### Picking one of the crystals that contain germanium by its minimum direct gap

This search covers 11 crystals that contain germanium. The aim is a minimum direct gap of 2.428 eV, within 0.100 eV, calculated with GFN1-xTB in tblite, one crystal after another. The table lists the mean nearest-neighbour distance of every candidate, taken from earlier calculations.

| candidate | mean nearest-neighbour distance (Å) |
|---|---|
| GeSnC14 (Imm2) | 1.599 |
| SiGe (P-3m1) | 2.454 |
| Si7GeC8 (P3m1) | 1.940 |
| Si3Ge (R3m) | 2.433 |
| Si4GeC5 (Imm2) | 1.940 |
| Si4Ge5Pb (I-4m2) | 2.499 |
| Si4GePbN8 (I-4) | 1.790 |
| ZrSi4GeN8 (F-43m) | 1.928 |
| Si3Ge13 (Cm) | 2.489 |
| Si2GeC3 (P6_3mc) | 1.941 |
| Si3Ge (Pm) | 2.431 |

For crystals that contain germanium, earlier results link a larger mean nearest-neighbour distance to a smaller minimum direct gap in most cases. That guides which candidate comes next.

We start with Si4GeC5 and get 2.151 eV.

Since the value is too low, we try ZrSi4GeN8, which has a smaller mean nearest-neighbour distance (1.928 Å). Result: 2.032 eV.

Against expectation, ZrSi4GeN8 takes us further from the target. Clearly the mean nearest-neighbour distance is not the only factor. We carry on. Since the value is too low, we try Si4GePbN8, which has a smaller mean nearest-neighbour distance (1.790 Å). Result: 2.441 eV.

This is the crystal we want, and the search ends.